At which strain along [001] under uniaxial stress does the band gap of CuSbS2 (Pnma) come to 1.313 eV, within 0.005 eV? This is answered with TASK in VASP 6.6.1. The structures used here come from an earlier relaxation with r2SCAN. The available runs are limited to -1, -0.5, 0, +0.5 and +1 %.

The first run, at 0 %, gives 1.286 eV.

The result is too low, but one run cannot show which way to move. A second run at +0.5 % gives 1.311 eV. This is within the tolerance. The search ends here.